Which of these 9 crystals that contain zinc has an electronic permittivity of 4.594, within 0.100? The electronic permittivity is calculated with PBEsol in the unnamed plane-wave code, one candidate at a time. Earlier calculations already give the minimum direct gap for every candidate, as listed here.

```
candidate             minimum direct gap (eV)
Mg3ZnO4 (Pm-3m)                          3.37
Mg2Zn2CdSe5 (Imm2)                       1.36
ZnCd2C3N6 (C2/m)                         2.40
ZnBeGe2N4 (I-4)                          2.38
Zn4BeSe5 (I-4)                           1.72
ZnGeO3 (R3c)                             1.66
SrZnF4 (Cmc2_1)                          4.66
Mg3Zn2CdSe3S3 (P31m)                     1.74
MgZnTe2 (P-4m2)                          1.53
```

Among crystals that contain zinc, a larger minimum direct gap has mostly gone with a lower electronic permittivity in earlier results. That is a useful guide for picking the next candidate.

1. The first candidate is MgZnTe2, and its electronic permittivity comes out as 7.174.
2. Too high. Moving to a larger minimum direct gap, the next choice is Mg3ZnO4 (3.37 eV), which yields 3.791.
3. The value falls short, so the search turns to ZnCd2C3N6, whose minimum direct gap is smaller at 2.40 eV. Its result is 4.764.

After three runs, the search ends without a match. The results so far and the rule that guided the search point to a minimum direct gap between 2.40 eV and 3.37 eV, but none of the untried candidates falls in that range. The closest result was that of ZnCd2C3N6, at 4.764.